### Locating a target mean nearest-neighbour distance among crystals that contain selenium

This search covers 14 crystals that contain selenium, and the aim is a mean nearest-neighbour distance of 3.02 Å within 0.03 Å. Candidates are calculated one by one with PBEsol in SIESTA.

Known in advance, the mean atomic mass of the candidates is shown below.

```
candidate           mean atomic mass (u)
Zn4CdSeS4 (R3m)                    58.11
GaAgSeO (R3m)                      68.14
Al4SeC2S (I-4)                     30.37
WSe3 (ReO3 type)                  105.19
Ge3SnTe2Se2 (C2/m)                 93.72
SnPbSe2 (P4/nmm)                  120.96
PtSe (rock salt)                  137.03
Cd6SeS5 (P3m1)                     76.14
Zn3Cd2Te3Se2 (R3m)                 96.17
Cd4TeSeS2 (I-4)                    90.04
Na2Cu2TeSe (P4mm)                  63.27
WSeO6 (P6/mmm)                     44.85
In2CuAgSe4 (Aem2)                  89.62
Zn2Cd2HgSeS4 (Cm)                  76.34
```

The choice draws on earlier results for crystals that contain selenium: those with a higher mean atomic mass mostly show a larger mean nearest-neighbour distance. First in line is Zn2Cd2HgSeS4, whose mean nearest-neighbour distance is 2.43 Å. With the result too low, SnPbSe2 is chosen for its higher mean atomic mass of 120.96 u. It yields 3.01 Å. The target of 3.02 Å is met by SnPbSe2, at 3.01 Å, after two runs.